**On finding a specified band gap among crystals of space group P-4m2 that contain oxygen**

Calculations with PBEsol in CP2K are used to find, among 12 crystals of space group P-4m2 that contain oxygen, one with a band gap of 2.17 eV within 0.09 eV. Each calculation treats a single candidate.

Values of the mean nearest-neighbour distance are available for every candidate from prior calculations. They are given in the table.

```
candidate    mean nearest-neighbour distance (Å)
MgHgO2                                    2.0687
ZrTiO4                                    1.9932
Zn2SeO                                    2.1785
NbInO4                                    2.0301
ScNbO4                                    2.0102
LuTaO4                                    2.0654
Cs2K3NaTeO2                               2.7072
LaNbO4                                    2.1612
MgZnO2                                    1.9866
MgSnO2                                    2.1154
NbAlO4                                    1.9118
YNbO4                                     2.0962
```

In earlier results for crystals of space group P-4m2 that contain oxygen, the mean nearest-neighbour distance and the band gap mostly move in opposite directions, a larger mean nearest-neighbour distance corresponding to a smaller band gap. This trend directs the search.

The first candidate is LuTaO4, whose band gap comes out as 2.04 eV.

This is too low, so a crystal with a smaller mean nearest-neighbour distance is taken next: NbInO4, with a mean nearest-neighbour distance of 2.0301 Å. It gives 1.90 eV.

The rule of thumb fails for NbInO4, whose result moved away from the target. Factors other than the mean nearest-neighbour distance evidently contribute, and further candidates are examined. Being below the target, the result points to a crystal with a smaller mean nearest-neighbour distance. For MgZnO2, with 1.9866 Å, the calculation gives 1.71 eV.

Contrary to expectation, the calculation for MgZnO2 moves the result away from the target. The mean nearest-neighbour distance is therefore not decisive by itself. The search is continued. Since the value is too low, the search moves to a smaller mean nearest-neighbour distance and takes NbAlO4 (1.9118 Å), which yields 2.18 eV.

With this result the search among the crystals is complete, after four runs.